Determination of the thickness of a film with (11-20) faces that gives In2SbP (P3m1) a specified ionisation energy

The objective is an ionisation energy of 5.5 eV for In2SbP (P3m1), to within 0.1 eV, by adjusting the thickness of a film with (11-20) faces. Each run is an r2SCAN calculation in the unnamed code. The calculations were performed on structures that had been relaxed beforehand with PBE. Only the following settings can be evaluated: 4.4, 8.9, 13.3 and 17.8 Å.

The search begins at 13.3 Å, which gives 4.9 eV. The value is too low, and one run alone does not indicate the direction of change. A second run at 8.9 Å gives 5.2 eV. The change was in the correct direction but insufficient, so the search continues further to 4.4 Å, where the value is 5.5 eV. The result agrees with the target of 5.5 eV within the tolerance, so no further runs are needed.